Among 16 crystals that contain arsenic, I searched for one with a longitudinal speed of sound of 5.419 km/s, to within 0.070 km/s, calculating candidates one by one with GFN1-xTB in tblite 0.8.0. For reference, here is the volume per atom of every candidate from earlier calculations.

| candidate | structure | volume per atom (Å³) |
|---|---|---|
| Al5InAs3P3 | Cm | 22.181 |
| Al2Ga5SbAs6 | R3m | 24.018 |
| Al2Ga5As6P | R3m | 23.150 |
| Ga5SbAs3P | Cm | 24.594 |
| AlGa4SbAs4 | R3m | 24.542 |
| In4AsP3 | P-43m | 26.917 |
| Ga4AsP3 | P-43m | 22.823 |
| Al4GaAs4P | R3m | 21.990 |
| Al4SbAsP2 | I-42m | 22.159 |
| Al2Ga4SbAs3P2 | Cm | 23.407 |
| Al5GaAs3P3 | P3m1 | 21.710 |
| Al2AsP | I-42d | 21.446 |
| Al2Ga2SbAs3 | Cm | 23.866 |
| Al5As2P3 | C2 | 21.433 |
| AlGa3In2AsP5 | Cm | 23.289 |
| Al2GaAs2P | Cm | 22.084 |

I rely on a trend seen in earlier results for crystals that contain arsenic: those with a larger volume per atom mostly have a lower longitudinal speed of sound.

Starting with Al2Ga2SbAs3, I obtain a longitudinal speed of sound of 4.441 km/s. The value falls short, so the next candidate is Al5GaAs3P3, with the smaller volume per atom of 21.710 Å³. I get 5.783 km/s. Going by a straight line through the last two results, the target lies near a volume per atom of 22.295 Å³. The closest remaining candidate is Al5InAs3P3, at 22.181 Å³, which gives 5.420 km/s. The result is close enough to 5.419 km/s, which makes this the crystal I was after.